**Finding the share of Al replaced by In that gives AlP (zinc blende) a chosen volume per atom**

Which share of Al replaced by In gives AlP (zinc blende) a volume per atom of 24.24 Å³, within 0.30 Å³? We answer this with r2SCAN calculations in VASP 6.6.1. Here the calculation accepts only a few settings, namely 0, 25, 50, 75 and 100 %.

Our first setting is 100 %. It gives 25.74 Å³. Our first choice is the setting at one end of the range, and the result is too high. Only one side is left to search. We continue with 75 %, which gives 24.27 Å³. That value lies close enough to the target, 24.24 Å³, and we stop after two runs.